Problem: 11 crystals that contain silicon are candidates for a density of 5.1 g/cm³, within 0.2 g/cm³. We calculate them one by one with CHGNet 0.3.0 in the chgnet package. Each candidate's mean atomic mass is available from the start:

| candidate | structure | mean atomic mass (u) |
|---|---|---|
| CeFeSi | P4/nmm | 74.68 |
| SiGeO4 | Pmn2_1 | 27.45 |
| Ti3SiO8 | Cmmm | 24.97 |
| Si3Ge4Sn | P-43m | 61.69 |
| Nb3Si | P4_2/n | 76.70 |
| Er2Si2O7 | C2/m | 45.70 |
| WSi2GeO8 | Pm | 36.72 |
| TiPtSi | half-Heusler | 90.34 |
| Si2SnCO8 | C2 | 26.24 |
| LaPt2Si2 | I4/mmm | 117.05 |
| MnSi2 | I4/mcm | 37.04 |

Earlier results for crystals that contain silicon show that a higher mean atomic mass mostly goes with a higher density. This guides the choice. Candidate 1 is Nb3Si, which gives 7.4 g/cm³. The result is above the target, so we move to a lower mean atomic mass and take Er2Si2O7, at 45.70 u. Result: 5.8 g/cm³. The last two results, on a straight line, meet the target at a mean atomic mass of about 32.14 u. Nearest among those left: WSi2GeO8, 36.72 u, giving 6.5 g/cm³. Against the rule of thumb, WSi2GeO8 lands further from the target. Clearly mean atomic mass alone does not decide, and we continue. To bring the value down, we choose a lower mean atomic mass. Ti3SiO8 has 24.97 u and gives 4.2 g/cm³. By a straight line through the last two points, the target needs a mean atomic mass near 29.57 u. SiGeO4, with 27.45 u, is closest among the rest and yields 5.1 g/cm³. Its value matches 5.1 g/cm³ within the tolerance, so this is the crystal looked for.